### Tuning the minimum direct gap of Zn2GeSnN4 (Pc) by strain along [100] under uniaxial stress

My aim in this section is to find the strain along [100] under uniaxial stress at which Zn2GeSnN4 (Pc) attains a minimum direct gap of 0.814 eV, to within 0.010 eV. The calculations were done with PBEsol, using VASP. Calculations are available only at the following settings: -2, -1, 0, +1 and +2 %.

A first calculation at -2 % yields 0.884 eV. I began at one end of the range of settings, and the result there was too high. All remaining candidates lie on the opposite side, so the second run uses 0 %. It gives 0.779 eV.

A linear estimate from the last two results places the target near -0.7 %. I therefore ran at -1 %, the closest setting available, which gives 0.834 eV. No setting meets the tolerance. The target of 0.814 eV lies between the results for -1 % and 0 %, two neighbouring settings, but neither comes close enough. The nearer of the two is -1 %, with 0.834 eV, and a straight line between the two results reaches the target at about -0.6 %.